A search over the pressure for the volume per atom of KScSn2O6 (P4/mmm)

Using PBEsol as run in GPAW 26.7.0, calculations are performed for KScSn2O6 (P4/mmm) at several values of the pressure until its volume per atom lies within 0.040 Å³ of 12.684 Å³. The calculations are possible at the settings 0, 4, 8 and 12 GPa and at no others.

At 8 GPa, the first run gives a value of 12.142 Å³. So far the value is too low. Since pressure lowers the volume per atom, the next setting should lie on the side that corrects this, and 0 GPa was chosen. It gave 12.697 Å³. With this result the target of 12.684 Å³ is met within the tolerance, and the search ends. By interpolation between the calculated results, exactly 12.684 Å³ would correspond to a setting of about 0.19 GPa.